### Adjusting share of Sn replaced by Ge to reach a target lattice parameter a for WSnO5 (Cm)

The aim here is to find the share of Sn replaced by Ge for which WSnO5 (Cm) has a lattice parameter a of 12.4764 Å, to within 0.0100 Å. Calculations were carried out with SevenNet at the SevenNet-l3i5 level. Runs are available at 0, 33.3, 66.7 and 100 % and at no other settings.

A calculation at 33.3 % gives a value of 12.6743 Å. Since the first value is above the target and its dependence on the setting is not yet known, a second run at 0 % was made. The result is 12.7143 Å. The last step went in the wrong direction, so the next run was made on the other side, at 66.7 %. It gives 12.5388 Å. The last two values, joined by a straight line, point to about 90 %. Since 100 % is the closest available setting, it was used next and gives 12.4752 Å. This lies within the tolerance, and the search ends here.